## Finding the pressure that gives BaSrZr2O6 (P4/mmm) a set band gap

The task: find the pressure that gives BaSrZr2O6 (P4/mmm) a band gap of 3.472 eV, within 0.006 eV. We calculate with PBE in Quantum ESPRESSO. The crystal structures come from an earlier relaxation with LDA. Our data set gives results at 0, 3, 6 and 12 GPa only.

Run one uses 0 GPa and yields 3.356 eV. With the first run placed at the extreme end of the range and its result too low, the search could only move in one direction. 6 GPa was therefore tried next, giving 3.419 eV. A straight line through the last two runs reaches the target at about 11.0 GPa. The nearest available setting is 12 GPa. It gives 3.471 eV. That is close enough to 3.472 eV, and we stop here after three runs.